Calculations with PET-OMat-S+D3(BJ) in UPET determine the bulk modulus of 12 crystals that contain phosphorus, one at a time, until one comes to 76.1 GPa, within 1.0 GPa. Earlier calculations give the formation energy for every candidate, as listed below.

```json
[
  {"candidate": "InBSbP", "structure": "P3m1", "formation energy (eV/atom)": 0.15},
  {"candidate": "In4SbAsP2", "structure": "Amm2", "formation energy (eV/atom)": -0.11},
  {"candidate": "AlGa2In2P5", "structure": "C2", "formation energy (eV/atom)": -0.34},
  {"candidate": "AlGa2As2P", "structure": "Imm2", "formation energy (eV/atom)": -0.37},
  {"candidate": "Al4Ga3InAs2P6", "structure": "Pm", "formation energy (eV/atom)": -0.42},
  {"candidate": "Cd2GeSnAsP3", "structure": "P1", "formation energy (eV/atom)": -0.06},
  {"candidate": "Al3Tl3Sb2AsP3", "structure": "P31m", "formation energy (eV/atom)": -0.01},
  {"candidate": "Al4Sb2AsP", "structure": "P-42m", "formation energy (eV/atom)": -0.23},
  {"candidate": "GaP", "structure": "zinc blende", "formation energy (eV/atom)": -0.40},
  {"candidate": "In3AsP2", "structure": "Imm2", "formation energy (eV/atom)": -0.18},
  {"candidate": "Al2InAs2P", "structure": "I-4m2", "formation energy (eV/atom)": -0.36},
  {"candidate": "In2SbP", "structure": "P3m1", "formation energy (eV/atom)": -0.05}
]
```

Earlier results for crystals that contain phosphorus show that those with a higher formation energy mostly have a lower bulk modulus. This trend guided the choice of candidates.

1. The first candidate is InBSbP, with a bulk modulus of 71.4 GPa.
2. Since the value is below the target, Al3Tl3Sb2AsP3 is chosen for its lower formation energy of −0.01 eV/atom. Its result is 54.2 GPa.
3. Al3Tl3Sb2AsP3 goes against the rule of thumb and moves away from the target. Other factors than the formation energy play a part, and the search goes on. With the value too low, the next candidate is GaP, with a lower formation energy (−0.40 eV/atom). It yields 82.1 GPa.
4. A straight line through the last two results puts the target at a formation energy of about −0.32 eV/atom. AlGa2In2P5 comes nearest among those left, at −0.34 eV/atom, and gives 75.5 GPa.

The search ends with this crystal, which meets the target of 76.1 GPa after four runs.